Selection of a crystal with a given substitution energy from arsenic-doped crystals

Among 8 arsenic-doped crystals, one with a substitution energy of -0.216 eV ± 0.040 eV is to be found. r2SCAN calculations in the unnamed code are made for one candidate at a time.

From earlier calculations, the following values of change in volume per atom are available for the candidates:

```
candidate  crystal structure                      defect  change in volume (%)
SiGe3                   P2/m  As-doped, cell of 32 atoms                   0.4
HgS              zinc blende  As-doped, cell of 54 atoms                   0.5
Pt2Bi2O7               Fd-3m  As-doped, cell of 44 atoms                  -0.3
TaN                  WC type  As-doped, cell of 36 atoms                   3.6
TaP                   I4_1md  As-doped, cell of 36 atoms                   0.6
Pb3O4                   Pbam  As-doped, cell of 28 atoms                  -3.0
Ta2WMoP4                Amm2  As-doped, cell of 24 atoms                   0.9
Cu2S                    Cmcm  As-doped, cell of 24 atoms                   0.7
```

Among arsenic-doped crystals, a larger change in volume per atom has mostly been found together with a higher substitution energy in earlier results. The choice of the next candidate was guided by this.

First, As-doped Ta2WMoP4 is tried, giving 0.952 eV. Too high a value is found, so the search moves to a smaller change in volume per atom. For As-doped SiGe3, with 0.4 %, 0.541 eV is obtained. Fitting a straight line to the last two results gives a change in volume per atom of about -0.5 %. So As-doped Pt2Bi2O7 is next, at -0.3 %. Its result is 0.637 eV. The rule of thumb is not followed by As-doped Pt2Bi2O7, whose result lies further from the target. Other factors than the change in volume per atom must play a part, and the search is continued. With the result above the target, As-doped Pb3O4 is calculated next, as its change in volume per atom of -3.0 % is smaller. This yields -0.230 eV. This crystal matches the target of -0.216 eV within the tolerance and is taken as the result of the search.